Screening crystals that contain selenium for a crystal with a given density of states near the Fermi level

Among 11 crystals that contain selenium, we look for one with a density of states near the Fermi level of 0.424 states/eV per atom, to within 0.020 states/eV per atom. Calculations use PBE in PySCF 2.15.1, one candidate per run. These calculations start from structures that had already been relaxed with PBEsol.

For each candidate, the mean atomic mass is known in advance:

| candidate | structure | mean atomic mass (u) |
|---|---|---|
| AuSe | C2/m | 138.0 |
| Hg2TeSe | P4/mmm | 151.9 |
| Cd2TeSe | P4/mmm | 107.8 |
| FeNiSe2 | P-3m1 | 68.1 |
| Cu4Te3Se | P-6m2 | 89.5 |
| ZnPd5Se | P4/mmm | 96.6 |
| CuSbSe2 | P3m1 | 85.8 |
| CdPbSe2 | P4/mmm | 119.4 |
| CaPd5Se | P4/mmm | 93.0 |
| Mn4Te3Se | P-6m2 | 85.2 |
| CdPd5Se | P4/mmm | 103.4 |

Earlier results for crystals that contain selenium show that those with a higher mean atomic mass mostly have a lower density of states near the Fermi level. We use this to guide the choice. The calculation for CaPd5Se, our first candidate, gives a density of states near the Fermi level of 0.371 states/eV per atom. Because the result is too low, Cu4Te3Se is calculated next. Its mean atomic mass of 89.5 u is lower, and it yields 0.418 states/eV per atom. The result is close enough to 0.424 states/eV per atom, so we have found the crystal we were after.